## Setting the density of W2MoN3 (I4/mmm) by adjusting the pressure

Problem: find the pressure for which the density of W2MoN3 (I4/mmm) is 13.694 g/cm³, within 0.010 g/cm³. Method: calculations with r2SCAN, carried out in the unnamed code. Only the settings 0, 2, 4 and 6 GPa are available for the runs, so the answer has to be one of these.

At 0 GPa, the first calculation gives 13.617 g/cm³. The value so far is too low. Since pressure raises the density, the next setting to try is 4 GPa, which gives 13.767 g/cm³. A linear estimate based on the last two runs gives about 2.1 GPa. Running at the nearest setting, 2 GPa, yields 13.693 g/cm³. Since this value lies within the tolerance, no further run is needed.